Which of 11 crystals that contain sulfur has a maximum zone-centre phonon frequency without LO shift of 558 cm⁻¹, to within 9 cm⁻¹? Candidates are calculated one after another with PBEsol in VASP 6.6.1.

The mean atomic mass of each candidate is already known and is listed below.

\begin{tabular}{lrr}
\hline
candidate & structure & mean atomic mass (u) \\
\hline
CrCuSO & Pm & 41 \\
RbYSO & Pmm2 & 56 \\
BeSO4 & I-4 & 18 \\
Sn3TeSeS & Cm & 99 \\
BaTiS3 & P3m1 & 56 \\
Ca2MgS3 & P-3m1 & 33 \\
CeSO & half-Heusler & 63 \\
ZnAg2SnS4 & I-4 & 66 \\
Zn3HgS4 & P-4m2 & 66 \\
ZnCdHgS3 & P3m1 & 79 \\
Ba2HfS4 & I4/mmm & 83 \\
\hline
\end{tabular}

The search is guided by earlier results for crystals that contain sulfur: in these, a higher mean atomic mass is mostly accompanied by a lower maximum zone-centre phonon frequency without LO shift. Calculated first, BeSO4 gives a maximum zone-centre phonon frequency without LO shift of 1093 cm⁻¹. With the value too high, ZnAg2SnS4 is chosen next for its higher mean atomic mass of 66 u. The calculation returns 332 cm⁻¹. Too low. The search turns to CrCuSO, whose mean atomic mass of 41 u is lower, and finds 557 cm⁻¹. With this result inside the tolerance, the crystal sought has been found after three runs.